The question is which of 10 crystals of space group Pc has a volume per atom of 34.33 Å³, within 0.40 Å³. The volume per atom is calculated with SevenNet-0+D3(BJ) in SevenNet 0.13.0, one candidate at a time. The following table lists the candidates with the mean atomic mass of each, taken as known.

| candidate | mean atomic mass (u) |
|---|---|
| TaNbN2 | 75.5 |
| TaNbSb2 | 129.3 |
| Ga3InO6 | 42.0 |
| Sc3InO6 | 34.6 |
| MgCdHg2Te4 | 131.0 |
| ZrHfO4 | 55.6 |
| Al3InO6 | 29.2 |
| HfTiO4 | 48.4 |
| Ru2SnSeS2 | 77.3 |
| HfGeO4 | 52.5 |

The choice is guided by earlier results for crystals of space group Pc, in which the mean atomic mass and the volume per atom mostly rise together.

1. The calculation for TaNbN2, the first candidate, yields a volume per atom of 10.79 Å³.
2. The value is too low, which points to a higher mean atomic mass. The next choice, MgCdHg2Te4 at 131.0 u, yields 34.56 Å³.

With this the result falls inside the tolerance, which identifies the crystal that was looked for.